**The change in volume per atom of molybdenum-doped crystals that contain carbon and the search for a wanted value**

The task is to find one of 8 molybdenum-doped crystals that contain carbon whose change in volume per atom is -0.59 %, within 0.03 %. The change in volume per atom is obtained from calculations with PET-OMAD-S in UPET, made for a single candidate at a time.

As a starting point, the following table lists the distance to the site's neighbours for each candidate, as known from earlier calculations.

```
candidate,crystal structure,defect,mean distance to neighbours (Å)
Hf2TiC3,Cmmm,"Mo-doped, cell of 24 atoms",2.2475
Hf2TiC2N,I4mm,"Mo-doped, cell of 30 atoms",2.2458
Ti2CN,R-3m,"Mo-doped, cell of 28 atoms",2.1527
TaNb3C4,Pmm2,"Mo-doped, cell of 32 atoms",2.2285
Zr2NbC2N,P-3m1,"Mo-doped, cell of 24 atoms",2.2504
Zr3HfCN3,Pmmm,"Mo-doped, cell of 32 atoms",2.2941
Nb2PC,P6_3/mmc,"Mo-doped, cell of 32 atoms",2.1815
Zr2CN,R-3m,"Mo-doped, cell of 28 atoms",2.2881
```

Earlier results for molybdenum-doped crystals that contain carbon show that those with a larger distance to the site's neighbours mostly have a smaller change in volume per atom. This guides the choice among the candidates. For the first candidate, Mo-doped Nb2PC, the change in volume per atom is found to be -0.48 %. As the last result is too high, we move to Mo-doped TaNb3C4, whose distance to the site's neighbours is larger at 2.2285 Å, and obtain -0.49 %. This is too high, so a crystal with a larger distance to the site's neighbours comes next: Mo-doped Hf2TiC2N, whose distance to the site's neighbours is 2.2458 Å. It gives -1.18 %. With the value of -0.49 % for Mo-doped TaNb3C4 as the nearest result, the search has reached its end. What has been computed so far, read together with the rule that shaped the search, requires a distance to the site's neighbours between 2.2285 Å and 2.2458 Å. Among the candidates still untried, none has a distance to the site's neighbours in that range.